Target volume per atom of CaO (rock salt) and the corresponding pressure

The aim is to establish, by rigid-ion Morse calculations in LAMMPS, the pressure at which the volume per atom of CaO (rock salt) equals 13.05 Å³ to within 0.08 Å³. Only the settings 0, 5, 10, 15 and 20 GPa are available for calculation.

At 0 GPa the result is 13.61 Å³. The result stands too high, and pressure lowers the volume per atom. On that basis 10 GPa is chosen next and gives 12.70 Å³. A straight line through the last two runs suggests 6.2 GPa. The nearest setting that can be used is 5 GPa, giving 13.11 Å³. This meets the target of 13.05 Å³ within tolerance. The search is complete after three runs.